The transverse strain of MgZnO2 (Cm) as a function of strain along [100] under uniaxial stress

The aim is to find the strain along [100] under uniaxial stress that brings the transverse strain of MgZnO2 (Cm) to 0.23 % within 0.05 %, using rigid-ion Morse calculations performed in LAMMPS. The available runs are restricted to the settings -1.5, -0.75, +0.75 and +1.5 %.

The initial run is made at +1.5 % and gives −0.52 %.

As the current value is too low and a crystal that is stretched in one direction usually shrinks across it, the search moves to −0.75 %. The result there is 0.25 %.

The value is within the tolerance of the target, so the search stops here, after two runs in total.

Interpolation between the runs places exactly 0.23 % at about −0.692 %.